**Adjusting biaxial strain in the (110) plane to reach a target Fermi velocity in Rh (fcc)**

The aim is to find the biaxial strain in the (110) plane at which the Fermi velocity of Rh (fcc) reaches 6.16 ×10⁵ m/s, within 0.01 ×10⁵ m/s, using TPSS calculations in VASP. The available settings are -2, -1, 0, +1 and +2 %, and runs at settings in between are not possible.

The search begins at +1 %, which gives 5.91 ×10⁵ m/s. Next comes +2 %, because the value is too low and one run alone does not tell which way to go. This gives 5.72 ×10⁵ m/s.

Following a linear estimate from the last two results, the target lies near -0.3 %, so the next run is at 0 %. It gives 6.07 ×10⁵ m/s. Not far enough yet. Continuing in the same direction to -1 % gives 6.16 ×10⁵ m/s. Here the result falls within the tolerance around the target 6.16 ×10⁵ m/s, and the search ends.